We calculate the ionisation energy of 11 films with (010) faces that contain oxygen with r2SCAN in VASP 6.6.1, one candidate at a time, until one comes within 0.20 eV of 6.78 eV. Here is the mean nearest-neighbour distance for each candidate, as found in earlier calculations.

```
candidate      crystal structure    film  mean nearest-neighbour distance (Å)
TaVO5(010)                P2_1/m   5.6 Å                                1.772
YNbO4(010)                  Imm2  13.2 Å                                1.935
LaLuY2O6(010)                 Cm   5.5 Å                                2.164
HfSnO4(010)                 Pnc2   7.3 Å                                1.993
MgZn2O3(010)                Imm2  14.5 Å                                1.938
Nb2O5(010)                  Pmmn  12.9 Å                                1.860
NbAlO4(010)             P2_12_12   7.4 Å                                1.862
Ta2O5(010)                  Cmmm   6.5 Å                                1.927
In2O3(010)                  Pbcn   8.3 Å                                2.106
LaLuO3(010)               P2_1/m   5.6 Å                                2.185
SnSiO4(010)             P2_12_12   4.9 Å                                1.721
```

Earlier results for films with (010) faces that contain oxygen show that those with a larger mean nearest-neighbour distance mostly have a lower ionisation energy. This guides which candidate to try next.

First up is LaLuY2O6(010). The calculation gives an ionisation energy of 4.10 eV.

Since we fell short, the next choice is NbAlO4(010), with a smaller mean nearest-neighbour distance of 1.862 Å. Its result is 6.68 eV.

Since the value is within the tolerance, this is the crystal the search was meant to find.